Which of the crystals that contain lead has the wanted elastic constant C13?

Here the question is which of 10 crystals that contain lead reaches an elastic constant C13 of 12.11 GPa, within 3.00 GPa. The candidates are calculated with PBEsol in VASP, one at a time.

Each candidate's mean nearest-neighbour distance has been calculated before, and the values are summarised below.

```
candidate   structure  mean nearest-neighbour distance (Å)
CdPbO3            R-3                                2.175
Pb5Se3S2       I4/mmm                                2.967
CdPb2SeS2       P-3m1                                2.864
HgPbSe2        P4/mmm                                2.937
CaPbC2O6          R-3                                1.525
ZrSnPb2O6      P4/mmm                                2.211
RbPb2AsBr2      P-6m2                                3.160
Ni3Pb2Se2        R-3m                                2.438
ZnPbTe2          R-3m                                2.952
WPbO4          I4_1/a                                1.932
```

The choice is guided by earlier results for crystals that contain lead. In these, a larger mean nearest-neighbour distance mostly comes with a lower elastic constant C13.

The first candidate is CdPb2SeS2, with an elastic constant C13 of 50.91 GPa.

This is above the target. A larger mean nearest-neighbour distance should help. Pb5Se3S2 has a mean nearest-neighbour distance of 2.967 Å, and its result is 13.22 GPa.

Since the result lies within the tolerance of the target, this is the crystal we were searching for.